The question is at which strain along [001] under uniaxial stress the minimum direct gap of AlIn2N3 (I-4m2) reaches 0.360 eV, within 0.005 eV. Calculations with PBEsol in CP2K 2026.2 answer it. Calculations are available only at 0, +1.2, +2.4 and +3.6 %.

The initial run at 0 % yields 0.457 eV. The first run, at the extreme end of the available settings, gives a value above the target, so only the settings on one side remain. The next is +1.2 %, which gives 0.426 eV. Drawn through the last two runs, a straight line meets the target at about +3.8 %. The next run is at +3.6 %, the nearest setting, and gives 0.357 eV. The search thus ends after three runs, the target of 0.360 eV being met within the tolerance.